The question is which pressure brings the lattice parameter c of Ti2SiGe (Pmmm) to 4.033 Å, within 0.020 Å. Calculations with PBEsol in Quantum ESPRESSO answer it. Runs are possible only at 0, 5, 10 and 20 GPa.

First setting: 5 GPa. Result: 4.256 Å.

The value so far is too high. It is known that pressure usually shortens the lattice parameters. This points to 10 GPa. The run there gave 4.179 Å.

Fitting a straight line to the last two points puts the target at about 19.5 GPa. The run at 20 GPa, the nearest option, gives 4.042 Å.

The result lies within the tolerance. No further runs are needed.